## On the dependence of the volume per atom of LaTe (rock salt) on biaxial strain in the (111) plane

At which biaxial strain in the (111) plane does the volume per atom of LaTe (rock salt) reach 31.88 Å³, within 0.04 Å³? Calculations with PBEsol in the unnamed plane-wave code are used to answer this. Calculations are available at -4.5, -3, -1.5 and 0 % and at no other settings.

Starting at 0 % gives a value of 32.63 Å³. So far the result is too high. It is known that stretching a crystal usually gives it more volume, and this points the search toward -1.5 %. The value there is 32.42 Å³.

According to a straight line through the two most recent results, the target lies at about -5.4 %. Since the nearest setting available is -4.5 %, the next run is made there and gives 31.87 Å³. With this result inside the tolerance, the search stops here, having taken three runs.